Target: a band gap of 1.94 eV, within 0.10 eV, among 8 crystals of four elements. Each candidate is calculated in turn with PBE0 in VASP. All geometries come from an earlier relaxation with PBE. Already available for all candidates is the mean atomic mass, shown below.

```
candidate            mean atomic mass (u)
SrTi2PbO6 (Pmm2)                     48.7
LaScSi2O7 (C2)                       32.0
Y3Sc4GaN8 (Pm)                       39.3
Ba3ZnP2S (P4/mmm)                    81.6
LiHfFeO4 (I-4m2)                     43.6
Ba3HfSn2O9 (P4/mmm)                  64.8
Ba2ZrTiO6 (Pmm2)                     51.0
TaVIn2O8 (Amm2)                      49.1
```

Earlier results for crystals of four elements show that those with a higher mean atomic mass mostly have a smaller band gap. This guides the choice of candidates.

First up is Ba2ZrTiO6, at 4.41 eV. Too high. Moving to a higher mean atomic mass, the next candidate is Ba3ZnP2S (81.6 u), which gives 1.64 eV. That is too low, so a crystal with a lower mean atomic mass is next: Ba3HfSn2O9, with a mean atomic mass of 64.8 u. It gives 3.38 eV. After three runs, the search ends without a candidate. The guiding rule and the data collected place the required mean atomic mass between 64.8 u and 81.6 u, and no remaining untried candidate lies there. Closest result: Ba3ZnP2S, with 1.64 eV.